Target: a density of 4.418 g/cm³, within 0.010 g/cm³, for Si3Ge3N8 (P-6). Setting varied: biaxial strain in the (0001) plane. Method: PET-OMAD-S in UPET. The accessible settings are limited to -1.5, 0, +1.5 and +3 %.

Run one, at 0 %: 4.317 g/cm³.
The current value is too low, and stretching a crystal usually lowers its density. This points to -1.5 % as the next setting. It gives 4.418 g/cm³.
This is within the tolerance, so the search ends.